Target: an electron affinity of 4.291 eV, within 0.100 eV. Candidates: 11 single layers. Each is calculated in turn with TPSS in VASP. The calculations use structures relaxed beforehand with PBEsol. The band gap of each candidate is known from earlier calculations. The table lists them.

\begin{tabular}{lr}
\hline
candidate & band gap (eV) \\
\hline
PtSnS4 & 1.39 \\
WMoS2O2 & 1.29 \\
InBr & 2.42 \\
PbSeO3 & 1.21 \\
InCl & 2.81 \\
PtSnSe4 & 0.95 \\
Bi2S3 & 1.64 \\
Hf2Se3S & 0.61 \\
PtSnSe2S2 & 0.88 \\
PbS & 1.74 \\
InI & 2.10 \\
\hline
\end{tabular}

For single layers, earlier results indicate that the electron affinity is mostly smaller where the band gap is larger. The search uses this to decide which candidate to try.

1. PtSnSe4 is calculated first. It gives 4.562 eV.
2. Too high, so the search moves to a larger band gap. PbSeO3 has 1.21 eV and gives 5.115 eV.
3. The rule of thumb fails for PbSeO3. Its result lies further from the target. Other things than the band gap matter too. Search continues. As the value is too high, PbS is calculated next, its band gap being larger at 1.74 eV. The result is 2.608 eV.
4. A linear estimate from the last two results gives a band gap of about 1.38 eV. The nearest candidate left is PtSnS4 (1.39 eV). Result: 4.761 eV.
5. The last two results, joined by a straight line, point to a band gap of about 1.47 eV. Bi2S3, at 1.64 eV, is the closest left. It gives 4.271 eV.

This crystal meets the target. Done.